Finding the biaxial strain in the (001) plane at which Nb2MnSi6 (C222) has the desired maximum atomic spin moment

This search concerns Nb2MnSi6 (C222): which biaxial strain in the (001) plane brings its maximum atomic spin moment to 1.005 μB, within 0.010 μB? Each run is a calculation with PBE in GPAW 26.7.0. Calculations are possible at 0, +1, +2 and +3 % and at no other settings.

The first run, at 0 %, gives 0.948 μB. The first value, obtained at the extreme setting, falls short of the target. Only one side is left open, and the next run, with +1 %, gives 1.012 μB. The result lies within the tolerance of the target value, so the search is complete after two runs.